Calculations with GFN1-xTB in tblite 0.8.0 are used to determine the biaxial strain in its plane at which the band gap of WSeS (single layer) comes to 1.99 eV, within a tolerance of 0.03 eV. In answering it, we can draw only on calculations at 0, +0.8, +1.6 and +3.2 %, the settings at which runs are possible.

Starting at 0 %, we obtain 2.10 eV. An extreme setting was used for the first run, and the value it produced is too high. This leaves settings on one side only, and the natural next step is +0.8 %. That run gives 1.97 eV. Since this is within the tolerance, no further runs are needed, and the search ends after two runs. The runs, interpolated, put the setting for exactly 1.99 eV at approximately +0.677 %.